Lattice parameter c of GaBAsN (P-6m2) versus pressure: search for a target value

Runs with PBE+D3(BJ) in SIESTA 5.4.2 determine at which pressure the lattice parameter c of GaBAsN (P-6m2) comes to 6.9060 Å, within 0.0200 Å. Only the settings 0, 0.5, 1, 1.5 and 2 GPa are accessible to the calculations.

The run at 2 GPa comes first and gives 6.8156 Å. Because pressure usually shortens the lattice parameters, a value that is too low points to the next setting, 1.5 GPa. It gives 6.8988 Å. This is within tolerance of the target, 6.9060 Å, and the search ends after two runs.